The aim was to find the biaxial strain in the (001) plane at which the minimum direct gap of Sr2MgWO6 (I4/m) reached 3.69 eV within 0.01 eV. This was determined from r2SCAN calculations in the unnamed code. The grid of settings comprised -3, -2, -1 and 0 % only.

The first run, at −1 %, gave 3.52 eV. The result fell short of the target. With only one point available, the direction of change was unknown, and a further run at −2 % gave 3.59 eV. The straight line through the previous two runs crossed the target at about −3.4 %. At −3 %, the setting nearest to this, the value was 3.68 eV. This agreed with the target of 3.69 eV within the tolerance, and no more runs were needed after three runs.

All runs described above are listed in the table below in the order in which they were performed.

```
strain (%),minimum direct gap (eV)
-1,3.52
-2,3.59
-3,3.68
```